Search over pressure for TiPbSO2 (P4mm), target band gap 1.1 eV within 0.1 eV, using PBE in Quantum ESPRESSO 7.5. Settings other than 0, 5, 10 and 20 GPa cannot be run.

At 5 GPa the result is 0.8 eV. Too low, and the direction is not yet known, so a second run at 0 GPa: 1.1 eV. That meets the target of 1.1 eV within tolerance after two runs. Search complete.